What share of La replaced by Y gives La3LuO6 (Cm) the wanted mean nearest-neighbour distance

Aim of these runs: find the share of La replaced by Y at which the mean nearest-neighbour distance of La3LuO6 (Cm) comes to 2.269 Å within 0.003 Å. Method: PBE, program: VASP. Runs are possible at 0, 33.3, 66.7 and 100 % only, so I have to work with those points.

First run at 100 %: 2.249 Å. The first run already sat at an end of the available settings and gave a value that is too low. Only one direction is left to try. I took 66.7 %, which gives 2.254 Å. The step went the right way but fell short. At 33.3 %, further on, I get 2.267 Å. Close enough to 2.269 Å. I stop the search after three runs.